The task is to find the biaxial strain in the (100) plane that gives ZnCoPt2O4 (P2/m) a density of 11.620 g/cm³, to within 0.020 g/cm³. The runs use PET-MAD-S 1.6 in UPET. Calculations are available only at the following settings: -3, -2, -1 and 0 %.

A first calculation at 0 % yields 11.219 g/cm³. So far the result is too low. It is known that stretching a crystal usually lowers its density. The search therefore continues with −2 % and obtains 11.475 g/cm³.

A straight line through the last two runs reaches the target at about −3.1 %. The nearest available setting is −3 %, which gives 11.608 g/cm³. The search is complete, since the result now meets the target of 11.620 g/cm³ within the tolerance. It used three runs.